**Finding the biaxial strain in the (0001) plane that gives Ge3Sn (P-3m1) a chosen in-plane stress**

This section looks for the biaxial strain in the (0001) plane that gives Ge3Sn (P-3m1) an in-plane stress of 1.080 GPa, allowing a tolerance of 0.200 GPa. The calculations were carried out with LDA in CP2K 2026.2. It should be said that runs could only be carried out at -1.6, -0.8, +0.8 and +1.6 %, and no intermediate settings were considered.

Starting at −1.6 % gives a value of −2.651 GPa. It is known that more stretching needs more tensile stress. As the result up to this point was too low, this pointed towards −0.8 %, which gave −1.274 GPa. A linear estimate based on the last two runs gives about +0.57 %. The nearest available setting is +0.8 %, and there the result is 1.172 GPa. This lies close enough to the target of 1.080 GPa, and the search was therefore stopped after three runs.